# Finding the biaxial strain in the (001) plane at which ZrHf2TiO8 (I-42m) reaches a chosen volume per atom

The aim is a volume per atom of 11.62 Å³ for ZrHf2TiO8 (I-42m), within 0.02 Å³, by changing the biaxial strain in the (001) plane. Each setting was calculated with PBE, using VASP 6.6.1. Since the calculations can only be done at 0, +1, +2 and +3 %, the question really comes down to which of these settings gets closest.

At 0 %, the starting point, the result is 11.15 Å³. The current result is too low, and stretching a crystal usually gives it more volume. Putting those two together, the next setting to try was +2 %. It gave 11.47 Å³. From the last two runs, a linear estimate gives about +2.9 %. Taking the nearest available setting, +3 %, the result is 11.63 Å³. That is close enough to 11.62 Å³, so no further runs were needed.